Among 12 crystals that contain aluminium, the one with a formation energy of -0.5238 eV/atom, within 0.0900 eV/atom, is sought. The formation energy is calculated for one candidate at a time with LDA in CP2K.

For each candidate, the mean nearest-neighbour distance has been obtained in earlier calculations. These values are collected in the table below.

| candidate | mean nearest-neighbour distance (Å) |
|---|---|
| Sc2AlN3 (Immm) | 2.107 |
| AlIn2P3 (Cc) | 2.403 |
| Al2SiPbO6 (P-3m1) | 1.842 |
| Al2Ni3Cu3 (Pmm2) | 2.478 |
| AlGa4As5 (I-4) | 2.435 |
| TiAl3 (P4/mmm) | 2.738 |
| Al3B3SbN5 (Cm) | 1.635 |
| AlBN2 (Pmn2_1) | 1.625 |
| Zn2Al3GaO8 (Cm) | 1.886 |
| Al4Ag (P-6m2) | 2.779 |
| AlGa2InAs4 (Pm) | 2.455 |
| Al3Ga2As2P3 (R3m) | 2.367 |

Among crystals that contain aluminium, earlier results indicate that the formation energy is mostly higher where the mean nearest-neighbour distance is larger. This trend was used in selecting candidates. For AlGa4As5, the first candidate, the formation energy is calculated to be -0.3634 eV/atom. This result is too high, so a crystal with a smaller mean nearest-neighbour distance is taken next: Al3Ga2As2P3, with a mean nearest-neighbour distance of 2.367 Å. It gives -0.4945 eV/atom. This is within the tolerance of the target, -0.5238 eV/atom, and this crystal is therefore identified as the one sought. The search ended after two runs.